To find the biaxial strain in its plane that gives Ga4Se3S (single layer) a mean nearest-neighbour distance of 2.412 Å within 0.001 Å, I ran a series of PBEsol calculations with GPAW 26.7.0. I could run the calculations only at the following settings: -1, -0.5, 0, +0.5 and +1 %.

A first run at -0.5 % resulted in 2.403 Å. It is known that stretching a crystal usually moves its atoms apart. Because the current value was too low, this pointed to 0 % as the next setting, and the run there gave 2.407 Å. According to a linear estimate, the target lies at about +0.62 %. The run at +0.5 %, as close to this as the settings allow, gave 2.412 Å. This is within the tolerance, so the search ended there after three runs.

All of the calculations discussed above are summarised in the following table in order of execution.

| strain (%) | mean nearest-neighbour distance (Å) |
|---|---|
| -0.5 | 2.403 |
| 0 | 2.407 |
| 0.5 | 2.412 |